For 14 crystals that contain lithium, the aim is to find one with a density of 1.0 g/cm³ (tolerance 0.1 g/cm³). The density was obtained one candidate at a time, using PBEsol in GPAW 26.7.0. The known values of mean atomic mass for all candidates are given in the following table.

```
candidate,structure,mean atomic mass (u)
LiAl2Rh,Heusler,41
CaLiTl2,F-43m,114
Li6ZnS4,P6_3mc,21
NaLi2Sb,P6_3mc,40
LiLu4ScS8,F-43m,72
NaLiNb2O6,R3,31
Li4AlGa3C4,P-43m,26
LiSbS2,C2/c,48
K2LiSbCl6,Fm-3m,42
Li2Nb3TeS6,Amm2,51
Li2Zn,P6/mmm,26
Na3Li3ZnGa2,Cm,33
Li5Al4,P-3m1,16
NaLi6Sc,R-3m,14
```

Earlier results for crystals that contain lithium indicate that those with a higher mean atomic mass mostly have a higher density, and the choice was guided by this.

The search begins with LiSbS2. Its density comes out as 4.1 g/cm³. To bring the result down, Li5Al4 was tried, having a lower mean atomic mass of 16 u. It gives 1.7 g/cm³. This is too high, so a crystal with a lower mean atomic mass is taken next: NaLi6Sc, with a mean atomic mass of 14 u. It gives 1.0 g/cm³. The search therefore stops here, since this is the crystal that was sought.